We are looking for a crystal among 11 crystals of space group P6_3/mmc whose elastic constant C11 is 84 GPa, give or take 9 GPa. Each candidate is calculated separately with PBE in VASP 6.6.1. We start from the formation energy of each candidate, which earlier calculations provide. The table shows the values.

| candidate | formation energy (eV/atom) |
|---|---|
| Hf2SN2 | −1.78 |
| Li3As | −0.72 |
| GaCuO2 | −1.32 |
| AlInSe3 | −0.56 |
| LiGaC | 0.22 |
| AlInS3 | −0.71 |
| SrGa2P2 | −0.67 |
| NaHgSb | −0.22 |
| NaNbO2 | −2.26 |
| Li3Sb | −0.64 |
| InCuSe2 | −0.28 |

Among crystals of space group P6_3/mmc, a higher formation energy mostly goes with a lower elastic constant C11, according to earlier results. That helps us decide which candidate to try.

The first candidate is AlInS3, and its elastic constant C11 comes out as 114 GPa.

To bring the result down, we choose AlInSe3, whose formation energy of −0.56 eV/atom is higher. Its result is 83 GPa.

That matches the target within the tolerance, and the search ends with this crystal.